The task: find the pressure at which Ti2Ag (I4/mmm) has a mean nearest-neighbour distance of 2.787 Å, to within 0.001 Å. Each run is a PBEsol calculation in VASP 6.6.1. Only the settings 0, 1.5, 3 and 4.5 GPa are available for runs.

We start at 4.5 GPa and get 2.778 Å. So far the result is too low. We know that pressure usually brings the atoms closer together, so we move to 3 GPa and get 2.787 Å. That is close enough to the target of 2.787 Å, and we are done after two runs.